Our goal is a crystal with a change in volume per atom of −0.883 %, allowing 0.200 % either way. There are 12 point defects in crystals that contain tungsten to choose from, and each calculation, done with rev-vdW-DF2 in VASP, covers one of them. Earlier calculations give the distance to the site's neighbours for each candidate, as listed here.

```
candidate,crystal structure,defect,mean distance to neighbours (Å)
TaWSeS3,P3m1,"As-doped, cell of 24 atoms",2.57
W2SeS3,Cm,"As-doped, cell of 36 atoms",2.55
TaWSe2S2,P3m1,12.5% P,2.43
WMo3Te4S4,Pm,"Ta-doped, cell of 24 atoms",2.61
NbWMo2S8,Pmm2,"Sb-doped, cell of 24 atoms",2.59
WTe2,P6_3/mmc,6.25% P,2.41
TaWSe3S,P3m1,"Bi-doped, cell of 24 atoms",2.99
CrWSe2S2,P3m1,"N-doped, cell of 24 atoms",1.88
NbWTeS3,P3m1,"I-doped, +0.8% biaxial strain in the (0001) plane, cell of 24 atoms",2.75
WMoO6,Pmn2_1,4.17% Cl,2.45
W4Se5S3,P3m1,"Cl-doped, cell of 36 atoms",2.51
W2TeS3,P3m1,"P-doped, cell of 24 atoms",2.45
```

Earlier results for point defects in crystals that contain tungsten show that those with a larger distance to the site's neighbours mostly have a larger change in volume per atom. We use this to guide the choice.

First up is WTe2 with 6.25% P, with a result of −2.109 %.

Since the result is too low, Cl-doped W4Se5S3 comes next. Its distance to the site's neighbours of 2.51 Å is larger. The calculation gives −0.736 %.

So this crystal is the one we were looking for.